# Search for the pressure that yields a specified effective hole mass in CsLuTi2O6 (Amm2)

Calculations with PBEsol, performed in VASP 6.6.1, are used to find the pressure that brings the effective hole mass of CsLuTi2O6 (Amm2) to 1.39 mₑ within 0.01 mₑ. The set of settings for which runs are possible is limited to 0, 1.5, 3, 4.5 and 6 GPa.

At 0 GPa, a value of 1.52 mₑ is obtained. With the first run placed at the extreme setting and its value too high, all remaining candidates lay on one side. Of these, 1.5 GPa was calculated next and yielded 1.45 mₑ.

The last two runs define a straight line that meets the target near 2.8 GPa. The closest setting that can be used is 3 GPa, which gives 1.39 mₑ. This result meets the target within the tolerance. The search was accordingly concluded, three runs having been made in all.